Among 16 crystals of space group Fm-3m, we looked for a band gap of 1.542 eV to within 0.300 eV, calculating one candidate at a time with mBJ in VASP. Structure relaxation had been done in advance, with r2SCAN. The table below gives the known mean atomic mass of each candidate.

```
candidate  mean atomic mass (u)
Ba2ZrTiO6                 50.97
Sr6BiAsN2                 83.76
Sr2VInO6                  43.70
KTi2BiO6                  43.98
Cs3As                    118.41
Rb2KInF6                  43.88
Rb2NaAlF6                 33.49
Sr2SnPbO6                 59.71
Ba2InBiO6                 69.45
Sr2NiWO6                  51.38
K2SnF6                    34.54
TiSnPb2O6                 67.70
Tl2SnI6                  143.21
Ba2NiWO6                  61.32
Sr3WO6                    54.27
Cs2PtI6                  135.81
```

We used a trend from earlier results for crystals of space group Fm-3m: those with a higher mean atomic mass mostly have a smaller band gap.

1. We started with K2SnF6, which gave 8.495 eV.
2. This was too high, so a crystal with a higher mean atomic mass came next: Cs3As, whose mean atomic mass is 118.41 u. It gave 1.413 eV.

That matched the target of 1.542 eV, and no further crystals were checked.